**Biaxial strain in the (001) plane as a handle on the strain normal to the plane of Ti3Ag (Cu3Au type)**

We look for the biaxial strain in the (001) plane at which Ti3Ag (Cu3Au type) has a strain normal to the plane of -2.826 %, within 0.300 %, using PBE in Quantum ESPRESSO. Runs are possible only at the following settings: -2, -1, +1 and +2 %.

At -1 %, the first result is 1.323 %. The current result is too high. We know that a crystal that is stretched in a plane usually gets thinner across it, so we move to +1 %, and the value there is -1.366 %. A straight line through the two latest results hits the target at about +2.1 %. The closest setting is +2 %, with a result of -2.787 %. This is within the tolerance, so the search ends here.